The formation energy across crystals of three elements: looking for a given value

Among 10 crystals of three elements, one with a formation energy of -2.22 eV/atom is wanted. Results within 0.10 eV/atom count as a match. The formation energy comes from PBEsol calculations in SIESTA, done for one candidate after another. The mean atomic mass does not need to be calculated. The table lists it for every candidate.

```
candidate         mean atomic mass (u)
CdAs2O6 (P-31m)                  39.81
TaW3N4 (Pmm2)                    98.56
Zn4TeSe3 (P-43m)                 78.25
TiSi3O8 (C222)                   21.68
NaMoO3 (R-3c)                    33.39
PtAsN (P2_13)                    94.67
Ba3Y2O6 (I4/mmm)                 62.35
Mn2ZnAg (P4/mmm)                 70.78
Zn3CdO4 (Cm)                     46.57
MgCd2O3 (Imm2)                   49.52
```

Earlier results for crystals of three elements show a trend. Those with a higher mean atomic mass mostly have a higher formation energy. We use this to guide the choice. For the first run, I chose Mn2ZnAg. Its calculated formation energy is 0.20 eV/atom. Since the value is too high, the search moves to a lower mean atomic mass. The next candidate is TiSi3O8, with 21.68 u. It gives -2.79 eV/atom. I drew a straight line through the last two results. It meets the target at a mean atomic mass of roughly 31.04 u. NaMoO3 is nearest to this, with 33.39 u, and gives -2.16 eV/atom. The target of -2.22 eV/atom is met within the tolerance. The search over crystals took three runs.